For Si3Sn2Pb3 (R3m), the question is what biaxial strain in the (0001) plane gives a mean nearest-neighbour distance of 2.7021 Å, within 0.0010 Å. Runs at different settings were calculated in VASP with PBE. It should be kept in mind that runs are possible only at -2, -1, 0, +1 and +2 %.

The search starts at 0 %, where the result is 2.7224 Å.
The current result is too high. From physics it is known that stretching a crystal usually moves its atoms apart. Following this, the next run used -1 % and gave 2.7129 Å.
A straight line through the last two runs reaches the target at about -2.1 %. The nearest setting available is -2 %, which gives 2.7022 Å.
With this value inside the tolerance, the search is finished.